Runs with PBEsol in the unnamed code are used to find the biaxial strain in the (11-20) plane that brings the mean nearest-neighbour distance of GaInSb2 (R3m) to 2.677 Å, within 0.003 Å. Calculations are available only at -2, -1, 0, +1 and +2 %.

The first result, at +1 %, is 2.705 Å. The value so far is too high. Since stretching a crystal usually moves its atoms apart, the next setting is 0 %, which gives 2.693 Å. By a straight line through the last two points the target lies at about −1.3 %. The run at −1 %, nearest to it, gives 2.677 Å. This meets the target of 2.677 Å within the tolerance after three runs.

Below, each run appears in the order in which it was made.

```
strain (%)  mean nearest-neighbour distance (Å)
1                                         2.705
0                                         2.693
−1                                        2.677
```